Adjusting pressure to reach a set density in YTaPb2O6 (P4/mmm)

Runs with PET-OMat-S in UPET 0.3.1 were made to find the pressure at which YTaPb2O6 (P4/mmm) had a density of 9.281 g/cm³, within 0.030 g/cm³. Runs were possible only at the following settings: 0, 4, 8 and 12 GPa.

A first calculation was made at 0 GPa. The result was 8.637 g/cm³. At this point the result was too low. It is known that pressure raises the density. The search therefore moved to 8 GPa, which gave 9.088 g/cm³. The last two runs, joined by a straight line, pointed to about 11.4 GPa. At 12 GPa, the closest available setting, the result was 9.287 g/cm³. This was within the tolerance of the target, and the search ended after three runs.